The aim is to find the strain along [001] under uniaxial stress at which SrSe (rock salt) has an electronic permittivity of 5.438, to within 0.005. The runs use PBEsol in VASP 6.6.1. Only the settings -2.4, -1.2, 0, +1.2 and +2.4 % are available, so the search is limited to these values.

The first run, at 0 %, gives 5.412.

Since the value is too low and one run cannot tell the direction, we also run at −1.2 %. The result is 5.437.

The result matches the target within the tolerance, so we stop here.